Search among crystals of space group Imm2 for a target bulk modulus

One candidate at a time, the bulk modulus of 13 crystals of space group Imm2 is calculated with PBE in VASP 6.6.1 until one comes to 52.0 GPa, within 3.0 GPa.

Earlier calculations give the formation energy of each candidate:

```
candidate	formation energy (eV/atom)
Ta2AsP	-0.7313
AlGaInAs3	-0.3398
SiSn	0.1616
Al2GaAsP2	-0.5172
Si2N2O	-1.6096
Al2Ga3AsP4	-0.4841
Ga2InAs3	-0.3011
Ga4InSb2As3	-0.2170
Al2InAs3	-0.3987
Ga2InAs2P	-0.3165
AlGa3InSb5	-0.1369
Mg6SiGeSn	-0.1938
Al2CuAg	-0.0641
```

Among crystals of space group Imm2, a higher formation energy mostly goes with a lower bulk modulus, according to earlier results. The search uses this.

The first candidate is Ta2AsP, with a calculated bulk modulus of 189.9 GPa.

Since the value is above the target, a candidate with a higher formation energy follows: SiSn, at 0.1616 eV/atom. Result: 50.6 GPa.

This is the crystal sought, and the search ends.